## Looking through crystals of two elements for a crystal with a given maximum zone-centre phonon frequency without LO shift

Which of 13 crystals of two elements has a maximum zone-centre phonon frequency without LO shift of 208.88 cm⁻¹, within 20.00 cm⁻¹? We calculate the maximum zone-centre phonon frequency without LO shift one candidate at a time with rSCAN in VASP.

The table below lists the mean nearest-neighbour distance for every candidate, taken from earlier calculations.

| candidate | structure | mean nearest-neighbour distance (Å) |
|---|---|---|
| RuSi2 | fluorite | 2.441 |
| SiGe3 | P3m1 | 2.423 |
| InP | wurtzite | 2.553 |
| AlCo | CsCl type | 2.441 |
| AlAs | wurtzite | 2.455 |
| SrC2 | I4/mmm | 1.759 |
| NbAs | I4_1md | 2.628 |
| InN | rock salt | 2.323 |
| HfN | rock salt | 2.254 |
| YS | rock salt | 2.759 |
| InAs | wurtzite | 2.644 |
| YSe | rock salt | 2.877 |
| AlN | wurtzite | 1.884 |

In earlier results for crystals of two elements, mean nearest-neighbour distance and maximum zone-centre phonon frequency without LO shift mostly move in opposite directions: a larger mean nearest-neighbour distance tends to mean a lower maximum zone-centre phonon frequency without LO shift.

The search begins with InN, which gives 276.39 cm⁻¹.

Too high. We move to SiGe3, whose mean nearest-neighbour distance is larger at 2.423 Å, and get 400.65 cm⁻¹.

The rule of thumb does not hold for SiGe3, whose result moved away from the target. Other factors besides the mean nearest-neighbour distance matter, so we carry on. Since the result is above the target, we pick a crystal with a larger mean nearest-neighbour distance, namely InP (2.553 Å). It gives 331.04 cm⁻¹.

Drawing a straight line through the two latest results suggests a mean nearest-neighbour distance of about 2.781 Å. The closest remaining candidate is YS (2.759 Å), which gives 291.21 cm⁻¹.

That is too high, so the next candidate should have a larger mean nearest-neighbour distance: YSe, with 2.877 Å. It gives 206.17 cm⁻¹.

With this result within the tolerance, we have found our crystal after five runs in total.